Using PBE in the unnamed plane-wave code, I searched for the biaxial strain in the plane normal to [001] at which AgInTe2 (chalcopyrite) has an energy above the undeformed crystal of 1.6 meV/atom, within 0.3 meV/atom. I can only run the calculation at the following settings: +0.75, +1.5, +2.25 and +3 %.

I started at +0.75 %, which gives 0.5 meV/atom.

The current value is too low. From physics, the energy rises as the crystal is deformed further. The next setting is therefore +1.5 %, and there the value is 1.8 meV/atom.

The result meets the target of 1.6 meV/atom within the tolerance, so the search ends after two runs.